Looking through crystals of space group P4/mmm for a given net spin moment per atom

Using BLYP in Quantum ESPRESSO 7.5, we calculate the net spin moment per atom of 9 crystals of space group P4/mmm one by one until a value of 0.56 μB, within 0.06 μB, is found. The atomic positions and cell shapes had already been relaxed with PBEsol before the present calculations. Earlier calculations provide the density of states near the Fermi level of every candidate. These values are collected in the following table.

```
candidate  DOS within 0.2 eV of the Fermi level (states/eV per atom)
FePd                                                            0.64
Al2CoNi                                                         0.57
FeNi                                                            0.61
MnGa2Ir                                                         0.39
FePt                                                            0.62
MnNi6Pt                                                         1.48
MnPd6Pt                                                         1.44
MnGa2Ru                                                         0.55
YTiAl2O6                                                        0.19
```

The search is guided by a trend seen in earlier results for crystals of space group P4/mmm, namely that those with a higher density of states near the Fermi level mostly also have a larger net spin moment per atom. For FePd, the first candidate, the calculation yields 1.62 μB. The result lies above the target, and we therefore turn to a crystal with a lower density of states near the Fermi level: YTiAl2O6, whose density of states near the Fermi level is 0.19 states/eV per atom. It gives 0.10 μB. Drawing a straight line through the last two results, we expect the target near a density of states near the Fermi level of 0.33 states/eV per atom. The closest remaining candidate is MnGa2Ir (0.39 states/eV per atom), which yields 0.57 μB. The result agrees with the target within the tolerance, so the search ends with this crystal.